The task is to find, among 11 crystals that contain aluminium, a crystal with a volume per atom of 23.599 Å³, within 0.700 Å³. Candidates are calculated one after another with PBE+D4 in CP2K 2026.2.

For all candidates, the mean atomic mass is known in advance:

\begin{tabular}{lrr}
\hline
candidate & structure & mean atomic mass (u) \\
\hline
Al2InSb2As & P3m1 & 81 \\
Al2SbP & P-4m2 & 52 \\
AlGa2Tl3TeSe5 & Cm & 109 \\
Al2GaInN4 & Cm & 37 \\
Al3SbAs2 & Cm & 59 \\
Al3BSb2As2 & Amm2 & 61 \\
Al3AsP2 & Imm2 & 36 \\
Al2GaIn2Sb5 & Cm & 96 \\
GaAlN2 & P-4m2 & 31 \\
Al4Sb2AsP & Pm & 57 \\
AlGaTeSe & P3m1 & 76 \\
\hline
\end{tabular}

Among crystals that contain aluminium, a higher mean atomic mass has mostly been found together with a larger volume per atom in earlier results. The search makes use of this.

The first candidate is GaAlN2, and its volume per atom comes out as 10.945 Å³. This is too low, so a crystal with a higher mean atomic mass is chosen next: Al2InSb2As, with a mean atomic mass of 81 u. It gives 29.001 Å³. From the last two results, a linear estimate places the target near a mean atomic mass of 66 u. Al3BSb2As2, with 61 u, is the nearest candidate left and gives 23.242 Å³. The result falls within the tolerance, and the search among the crystals stops here after three runs.